Crystals that contain gallium screened by band gap

The question was which of 17 crystals that contain gallium had a band gap of 0.49 eV, within 0.10 eV. It was answered by LDA calculations in GPAW 26.7.0, one candidate after another. The structures used here had first been relaxed with r2SCAN. The table below gives the known mean atomic mass of each candidate.

```
candidate,structure,mean atomic mass (u)
ScAl3Ga4N8,Pm,32.30
GaInHgSe4,I-4,100.15
Al3GaAs2P2,Pm,45.31
Al2Ga3InN6,Cm,38.50
LuAlGa2O6,R3,43.74
GaInP2,R3m,61.62
Ga4CO4,Cmc2_1,39.43
AlGa2N3,Cmc2_1,34.74
GaAlAs2,P3m1,61.64
Ga2In2SbAsP2,Cm,78.46
GaAl3N4,Pm,25.84
GaAgO2,R-3m,52.40
AlGa4As5,R3m,68.05
Ga2InAs3,P3m1,79.84
GaBi2SbTe6,Cm,137.50
GaP,R-3m,50.35
GaInO3,Pnma,46.51
```

Earlier results for crystals that contain gallium showed that those with a higher mean atomic mass mostly had a smaller band gap. This guided the choice of candidates.

GaInO3 was taken as the first candidate. Its band gap was 1.74 eV.

The result was above the target, and the next candidate was chosen with a higher mean atomic mass. This was Ga2In2SbAsP2 (78.46 u), which gave 0.00 eV.

A straight line through the last two results put the target at a mean atomic mass of about 69.46 u. Of the crystals left, AlGa4As5 came nearest (68.05 u), and it gave 0.48 eV.

With this, the crystal matching 0.49 eV had been found, after three runs.